Which of these 14 crystals that contain bromine has a formation energy of −1.34 eV/atom, give or take 0.07 eV/atom? We work through them one by one with PBEsol runs in VASP 6.6.1.

Below is the mean nearest-neighbour distance per candidate, as found in earlier calculations.

```
candidate,mean nearest-neighbour distance (Å)
CsSrBrCl2 (P4mm),3.003
CsYBr2Cl2 (R3m),2.875
Ag5BrCl4 (C2/m),2.699
Sb2PBrO (P4/nmm),2.567
Cs3LiIBrCl2 (P4/mmm),3.362
Ga4As2BrCl (Pm),2.449
Cs2BrCl (Heusler),3.608
Cs2SnPbBr2Cl4 (I4/mmm),3.020
LiNbBr6 (R-3),2.539
K2CuBr4 (P4/mmm),2.680
MgTiPBr (Pmm2),2.457
BaSrBrN (R3m),2.813
K4PBr (R-3m),3.203
Cs4LiFeBr8 (P4/mmm),2.772
```

Earlier work on crystals that contain bromine suggests a rule of thumb: where the mean nearest-neighbour distance is larger, the formation energy is mostly lower. We follow it here.

The first run is Cs2SnPbBr2Cl4, giving −1.47 eV/atom. Too low, so we chose CsSrBrCl2, with a smaller mean nearest-neighbour distance of 3.003 Å. It gives −2.27 eV/atom. The result for CsSrBrCl2 goes against the guide, so there is more at play than mean nearest-neighbour distance. We keep going. Since the result is too low, LiNbBr6 is chosen next for its smaller mean nearest-neighbour distance of 2.539 Å. It yields −1.17 eV/atom. The linear estimate points to a mean nearest-neighbour distance of about 2.611 Å. Closest among the rest is Sb2PBrO, with 2.567 Å. Result: −0.62 eV/atom. That went the wrong way for Sb2PBrO. Mean nearest-neighbour distance clearly isn't the whole story, but the search goes on. Since the value exceeds the target, the next candidate is BaSrBrN, whose mean nearest-neighbour distance is larger at 2.813 Å. Its result is −1.36 eV/atom. This is the crystal we were looking for, found after five runs.